At which biaxial strain in the (001) plane does LaFe4P12 (Im-3) have a volume per atom of 13.549 Å³? Tolerance 0.020 Å³. Runs use PBEsol in VASP 6.6.1. The available settings are -1, -0.5, 0, +0.5 and +1 %. Nothing in between can be run.

Started at 0 %. Result: 13.652 Å³.

Value too high at this point. Stretching a crystal usually gives it more volume, so we try −1 % next. The run gives 13.443 Å³.

By a straight line through the last two points, the target lies at about −0.49 %. The run at −0.5 %, the closest setting available, gives 13.547 Å³.

Close enough to 13.549 Å³. Search done after three runs.